Objective: find the strain along [001] under uniaxial stress at which the effective hole mass of Li3PSe2S2 (Fmm2) reaches 1.23 mₑ, within 0.02 mₑ. Method: PBEsol calculations in GPAW. The geometries used here come from an earlier relaxation with PBE. Calculations can be carried out for -4.5, -3, -1.5 and 0 % only, and at no other setting.

Starting at 0 %, the calculation gives 1.52 mₑ. The first run used an end setting of the range and the result was too high. Only settings on one side remain. The next run uses −1.5 %, which gives 1.37 mₑ. Drawing a straight line through the last two points puts the target near −2.9 %. The run at −3 %, the closest available setting, gives 1.24 mₑ. This satisfies the tolerance, so no further runs are needed. Total: three runs.

For reference, the runs described above are tabulated here in chronological order.

\begin{tabular}{lr}
\hline
strain (\%) & hole mass (mₑ) \\
\hline
0 & 1.52 \\
-1.5 & 1.37 \\
-3 & 1.24 \\
\hline
\end{tabular}